We searched for the biaxial strain in the (100) plane that gave MgZnSe2 (Cm) a volume per atom of 24.871 Å³, within 0.040 Å³. The calculations used r2SCAN in VASP 6.6.1. The available settings were -1.6, -0.8, 0, +0.8 and +1.6 %. No others could be used.

The search began at 0 %, which gave 24.458 Å³.

Stretching a crystal usually gives it more volume. The value so far was too low, so this fixed the side to search. We ran +1.6 % and obtained 24.878 Å³.

The target was 24.871 Å³, and this result fell within the tolerance. The search ended.